Calculations with PBEsol, carried out in VASP, are used to find the pressure at which LaB2ClO4 (P-1) has a density of 4.457 g/cm³, to within 0.030 g/cm³. At settings other than 0, 4, 8 and 12 GPa, no runs could be done.

A first run is made at 0 GPa. It gives 4.066 g/cm³. It is known that pressure raises the density. With the current value too low, the search therefore moves to 4 GPa, where the result is 4.274 g/cm³. By a linear estimate based on the last two runs, the target lies at about 7.5 GPa. The next run is therefore at 8 GPa, with the result 4.456 g/cm³. The result therefore agrees with the target of 4.457 g/cm³ within the tolerance, and no further run is needed.

For reference, the complete sequence of runs is given below.

| pressure (GPa) | density (g/cm³) |
|---|---|
| 0 | 4.066 |
| 4 | 4.274 |
| 8 | 4.456 |